Using PBEsol in VASP 6.6.1, I searched for the share of Si replaced by Ge at which Si3Sn (P3m1) has a volume per atom of 25.58 Å³, with a tolerance of 0.10 Å³. The calculations were limited to the settings 0, 33.3, 66.7 and 100 %. Any answer therefore refers to one of these values rather than to a point in between.

At 66.7 %, the first calculation gives 24.68 Å³. This is too low, and one run does not show which way to go, so a second run was made at 0 %. It gives 23.27 Å³.

Since the last step went the wrong way, a run was made on the other side at 100 %, giving 25.63 Å³. As this falls within the tolerance, no further runs were needed.